I wanted to find the biaxial strain in the (0001) plane at which Ga4Se3S (P3m1) had an in-plane stress of 2.0 GPa, to within 0.2 GPa, and ran PBE+D3(BJ) calculations in GPAW 26.7.0 to find it. The calculations could only be run at -2, -1, +1 and +2 %.

The first run, at −1 %, gave −1.2 GPa. Since more stretching needs more tensile stress and the current value was too low, the next run went to +2 %. That run gave 2.1 GPa. Since that was close enough to 2.0 GPa, no further runs were needed. Between the runs, an interpolation put the exact value of 2.0 GPa at around +1.91 %.